For GaInS3 (C2/m), the biaxial strain in the (100) plane is sought at which the minimum direct gap equals 1.76 eV to within 0.03 eV. The calculations use GLLB-SC in GPAW. The crystal structures had been relaxed beforehand with a different method, PBE. Calculations are possible at -2, -1, 0, +1 and +2 % and at no other settings.

At 0 %, the first calculation yields 1.85 eV. Since the result lies above the target and the direction is not yet known, a second run is made at -2 %, giving 2.17 eV. Drawing a straight line through the last two results places the target at about +0.6 %. The run is made at +1 %, the nearest setting, and gives 1.75 eV. The target is 1.76 eV, and this result falls within the tolerance. The search ends after three runs.